## Density of states near the Fermi level of Co2NiPd (R-3m) as a function of biaxial strain in the (0001) plane

We search for the biaxial strain in the (0001) plane that brings the density of states near the Fermi level of Co2NiPd (R-3m) to 1.131 states/eV per atom within 0.004 states/eV per atom, using PBEsol in VASP 6.6.1. The setup permits calculations at -3, -2, -1 and 0 % and at no other settings.

At -2 %, the first run yields 1.157 states/eV per atom. The value exceeds the target. A single run gives no direction, so we try 0 % next and get 1.211 states/eV per atom. The straight line through the two latest runs hits the target at about -3.0 %. We take -3 %, the nearest setting, and obtain 1.131 states/eV per atom. This is close enough to 1.131 states/eV per atom to meet the tolerance, so no further runs follow.